We look for the biaxial strain in the (100) plane that brings the volume per atom of SiGe3 (P-4m2) to 21.67 Å³, allowing a deviation of 0.05 Å³. The runs are r2SCAN calculations carried out in the unnamed plane-wave code. Calculations are available only at -3, -2, -1 and 0 %, so the answer has to be chosen from among these settings.

Starting at 0 %, the result is 22.04 Å³.

The result up to now is too high. It is known that stretching a crystal usually gives it more volume, so the setting should be changed in that sense, and we therefore try -1 %, obtaining 21.70 Å³. The result agrees with 21.67 Å³ to within the tolerance, and no further runs are needed.